We want the biaxial strain in the (001) plane at which AlGa2In2Sb5 (Imm2) has an in-plane stress of 1.44 GPa. A deviation of up to 0.20 GPa is acceptable. The calculations use SevenNet-l3i5 in SevenNet 0.13.0. Runs are available only at -3, -1.5, +1.5 and +3 %.

First run: at -3 %, the result is -1.55 GPa.

At this point the value is too low. A known fact helps here: more stretching needs more tensile stress. It points the search toward +1.5 %. The value for +1.5 % is 0.74 GPa.

A straight line through the last two runs reaches the target at about +2.9 %. The nearest available setting is +3 %. It gives 1.46 GPa.

The target was 1.44 GPa. This result lies within the tolerance, so we stop after three runs.